## Finding the strain along [0001] under uniaxial stress that gives Cd3Te2Se (P3m1) a chosen mean nearest-neighbour distance

The question is which strain along [0001] under uniaxial stress brings the mean nearest-neighbour distance of Cd3Te2Se (P3m1) to 2.7441 Å, within 0.0006 Å. Calculations with r2SCAN in VASP 6.6.1 answer it. The available settings are -1, 0, +1 and +2 %. No others can be run.

At 0 %, the first result is 2.7477 Å.

So far the result is too high. Since stretching a crystal usually moves its atoms apart, the next setting is -1 %. It gave 2.7441 Å.

The value falls inside the tolerance. The search took two runs in all.